The aim is to find the biaxial strain in the (001) plane at which AlIn3N4 (Pm) has a volume per atom of 13.824 Å³, to within 0.050 Å³. Each run uses PBEsol in VASP. The accessible settings are limited to -3, -1.5, 0, +1.5 and +3 %.

The search begins at 0 %, which gives 14.100 Å³.

So far the result is too high. It is known that stretching a crystal usually gives it more volume. The search therefore moves to -1.5 %, which gives 13.857 Å³.

This meets the tolerance. The search is complete.